# Target minimum direct gap within crystals of four elements: candidate search

Sought is the crystal among 10 crystals of four elements with a minimum direct gap of 2.71 eV, within 0.10 eV. The minimum direct gap is calculated one candidate at a time with r2SCAN+D4 in the unnamed code. Values of volume per atom already calculated for the candidates are collected in the following table.

```
candidate    structure  volume per atom (Å³)
Mg2GaIn3O8        R-3m                  12.1
AlGa3As2P2          Cm                  21.3
Cd5HgTe4Se2       P3m1                  32.7
Ga5AsP3N          Imm2                  18.4
La4TeSO4          Cmmm                  21.0
AlGa4InSb6          R3                  29.5
Li4CuAgSb2         R3m                  16.6
In6Te2Se3S          Cm                  31.6
LiMg2InS4        I-42m                  22.5
Al4SbAs2P          R3m                  23.6
```

In choosing among the candidates, use is made of the observation that, for crystals of four elements, a larger volume per atom mostly goes with a smaller minimum direct gap.

Al4SbAs2P is calculated first, giving 1.26 eV.

Since the value is too low, Li4CuAgSb2 is calculated next for its smaller volume per atom of 16.6 Å³. The result is 0.92 eV.

The value for Li4CuAgSb2 departs from the target despite the rule of thumb, indicating that the volume per atom is not decisive by itself. The search proceeds. Since the value is too low, Mg2GaIn3O8 is calculated next for its smaller volume per atom of 12.1 Å³. The result is 2.71 eV.

The crystal sought is thus identified after three runs.